The search looks among 8 aluminium vacancies for one with a defect formation energy of 12.450 eV, within 0.500 eV. Candidates are calculated one by one with PBEsol in VASP.

The following values of outward shift of the neighbours come from earlier calculations on the candidates.

```
candidate   crystal structure                                       defect  mean outward shift of neighbours (Å)
LiAlO2               P4_12_12                 Al vacancy, cell of 31 atoms                                   0.2
Ta2Al12WMo               Pmmm   Al vacancy (site 6 of 6), cell of 31 atoms                                  -0.1
Al5Rh4Ir                 P4/m  Al vacancy (next to 8 Rh), cell of 29 atoms                                   0.0
La3Al3N2O6                 Cm   Al vacancy (3-fold site), cell of 27 atoms                                   0.1
ScAl3C3              P6_3/mmc   Al vacancy (3-fold site), cell of 41 atoms                                   0.0
Al7Te10                   R32   Al vacancy (site 1 of 3), cell of 33 atoms                                  -0.2
LaAlGe                  P-6m2                 Al vacancy, cell of 23 atoms                                  -0.1
Al4Ni3Pt               P4/mmm  Al vacancy (13-fold site), cell of 31 atoms                                   0.0
```

For aluminium vacancies, earlier results link the outward shift of the neighbours to the defect formation energy: where the outward shift of the neighbours is larger, the defect formation energy is mostly higher. The choice of candidates follows this. The search starts with the Al vacancy in Al7Te10, which gives 1.046 eV. This is too low, so a crystal with a larger outward shift of the neighbours is next: the Al vacancy in La3Al3N2O6, at 0.1 Å. It gives 7.818 eV. With the value too low, the next candidate is the Al vacancy in LiAlO2, with a larger outward shift of the neighbours (0.2 Å). It yields 13.159 eV. The results so far and the rule guiding the search place the wanted crystal at an outward shift of the neighbours between 0.1 Å and 0.2 Å. No untried candidate falls in this range. The closest result was that of the Al vacancy in LiAlO2, at 13.159 eV.